## Search among crystals of four elements for a specified formation energy

The aim of this search is to identify, among 14 crystals of four elements, one whose formation energy equals -1.904 eV/atom to within 0.090 eV/atom. Each candidate was calculated individually with VASP at the PBE level. Earlier calculations provide the mean nearest-neighbour distance for every candidate. These values are collected in the following table.

```
candidate	structure	mean nearest-neighbour distance (Å)
HfZn4SnO8	P2/m	1.983
BaSnSO2	P4/mmm	2.400
Al2GaInSb4	Pmm2	2.714
Rb2SnBr3Cl3	Fmm2	2.825
Na2BiSbO4	C2	2.143
Ca2CuOsO6	Fm-3m	2.102
Cd3HgSe3S	Pm	2.634
MnFeNi3Pd3	P4mm	2.574
MgPb2Se2S	P-3m1	2.899
GaB2Sb2As	P3m1	2.269
MgAlGaO4	R3m	1.946
La2AlRuO6	R-3	2.031
TiTlAsSe5	P-1	2.491
MgZnIN	R3m	2.410
```

Previous results for crystals of four elements show a general tendency for the formation energy to be higher when the mean nearest-neighbour distance is larger, and candidates were chosen with this in mind.

For Rb2SnBr3Cl3, taken first, the result is -1.407 eV/atom.

Being above the target, this result points to a smaller mean nearest-neighbour distance. Al2GaInSb4, with 2.714 Å, was therefore calculated next and gives -0.145 eV/atom.

Contrary to the expected trend, Al2GaInSb4 moves the result away from the target, so the mean nearest-neighbour distance cannot be the sole guide. As the result exceeds the target, we turned to Ca2CuOsO6, whose mean nearest-neighbour distance is smaller (2.102 Å). The calculated value is -1.607 eV/atom.

A straight line through the last two results puts the target at a mean nearest-neighbour distance of about 1.978 Å. Of the remaining candidates, HfZn4SnO8 comes closest (1.983 Å), and it gives -1.875 eV/atom.

The search thus ends with this crystal, whose value agrees with the target of -1.904 eV/atom within the tolerance.